## The band gap of crystals of space group C2/c and selection of a candidate with the target value

Among 8 crystals of space group C2/c, the one with a band gap of 2.246 eV, within 0.100 eV, was sought. The band gap was calculated for one candidate at a time at the HSE06@PBE level with GPAW. Prior to these calculations, all structures were relaxed at the PBE level. For each candidate, the mean atomic mass is already known and is given in the table below.

| candidate | mean atomic mass (u) |
|---|---|
| ZrMo2O8 | 37.4 |
| Hg2As3I | 125.5 |
| RbBiO2 | 81.6 |
| Mg3Al2N4 | 20.3 |
| NaMgBO3 | 17.7 |
| Zn2As3I | 80.4 |
| Cd2As3I | 96.1 |
| CsGaS2 | 66.7 |

The choice of the next candidate was based on earlier results for crystals of space group C2/c, according to which a higher mean atomic mass is mostly accompanied by a smaller band gap.

For NaMgBO3, the first candidate, the band gap was calculated as 5.360 eV.

This result is too high, so a crystal with a higher mean atomic mass was chosen next: RbBiO2, whose mean atomic mass is 81.6 u. It gave 3.187 eV.

The value being above the target, the next candidate was Cd2As3I, which has a higher mean atomic mass (96.1 u). It gave 1.228 eV.

The search did not yield the wanted crystal. According to the rule followed and the results collected, its mean atomic mass should lie between 81.6 u and 96.1 u. No candidate that remains untried has a mean atomic mass in this interval. The closest result was obtained for RbBiO2, for which 3.187 eV was computed.